At what biaxial strain in the (001) plane does CsSrBr3 (Pnma) reach a minimum direct gap of 6.26 eV, within 0.01 eV? To find out, I run calculations with PBE0@PBE in GPAW. All structures had first been relaxed using PBE. Runs are possible only at the following settings: 0, +1, +2 and +3 %.

At 0 % the result is 6.44 eV. The value from the first run, taken at an end of the range, was too high. The settings left to try all lie on the same side of it. Of these, +2 % is next, with a result of 6.34 eV. A linear estimate from the last two points puts the target near +3.6 %. I run at +3 %, the closest setting, and get 6.26 eV. The target of 6.26 eV is now met within the tolerance, so the search ends after three runs.